**Setting the in-plane stress of InFe3O6 (R3) through the biaxial strain in the (0001) plane**

Goal: the biaxial strain in the (0001) plane at which InFe3O6 (R3) has an in-plane stress of 6.6 GPa, within 0.7 GPa. Calculations with PBEsol in GPAW 26.7.0. Settings other than -2, -1, +1 and +2 % cannot be run.

Run 1, at -2 %, gives -6.8 GPa. The result so far is too low, and more stretching needs more tensile stress. -1 % is therefore next and gives -3.4 GPa. A straight line through the last two runs reaches the target near +1.9 %. The nearest available setting is +2 %, which gives 6.5 GPa. This lies within tolerance. No further runs are needed.